The aim is to find the strain along [010] under uniaxial stress at which MgSn2O5 (Cmcm) has a mean nearest-neighbour distance of 2.0020 Å (tolerance 0.0005 Å). Calculations were run with rigid-ion Morse in LAMMPS 22 Jul 2025. The available settings are limited to -1, 0, +1 and +2 %.

Run 1 is at 0 % and gives 1.9982 Å. The current value is too low, and stretching a crystal usually moves its atoms apart. The search therefore continued with +1 %, which produced 2.0019 Å. The value is accepted, being within the tolerance, and the search ends.